It is to be found which of 14 crystals of space group C2/m that contain nitrogen reaches a mean nearest-neighbour distance of 2.071 Å to within 0.006 Å. For this, PBEsol calculations in VASP 6.6.1 are run on one candidate at a time.

The following table gives the mean atomic mass, already known, for each candidate.

\begin{tabular}{lr}
\hline
candidate & mean atomic mass (u) \\
\hline
Ta2Nb4N3 & 86.17 \\
Zr4Ti3N7 & 43.32 \\
HfGeN2 & 69.78 \\
HfWN2 & 97.59 \\
Y3Al4N7 & 33.76 \\
Ti2Nb3N5 & 44.45 \\
ZrTi6N7 & 34.03 \\
YSc2InN4 & 43.71 \\
Zr2HfTiN4 & 58.10 \\
ZrHfTi2N4 & 52.68 \\
Al2InN3 & 35.13 \\
TiNbN2 & 42.20 \\
Sc3BiN4 & 49.98 \\
LiN3 & 12.24 \\
\hline
\end{tabular}

Among crystals of space group C2/m that contain nitrogen, a higher mean atomic mass has mostly been found together with a larger mean nearest-neighbour distance in earlier results. The choice of the next candidate is guided by this. A first calculation was made for Zr2HfTiN4, giving 2.198 Å. That is too high, so the next candidate should have a lower mean atomic mass: Ti2Nb3N5, with a mean atomic mass of 44.45 u. It gives 2.128 Å. The linear estimate based on the last two results is a mean atomic mass of about 33.33 u. Since Y3Al4N7, with 33.76 u, comes nearest among the remaining candidates, it was chosen, and 2.068 Å was found. With this result, the crystal sought is identified, and the search is stopped.